At which biaxial strain in the (100) plane does the strain normal to the plane of MgGeO3 (Cmcm) come to 0.19 %, within 0.03 %? We run CHGNet 0.3.0 calculations in the chgnet package to find out. We restrict the search to -1, -0.5, +0.5 and +1 %, since the setup allows runs at these settings only.

We begin with a run at −1 %, which gives 0.31 %.

The result so far is too high. Since a crystal that is stretched in a plane usually gets thinner across it, the search moves to −0.5 %, which gives 0.20 %.

The value is close enough to 0.19 %, so no further runs follow.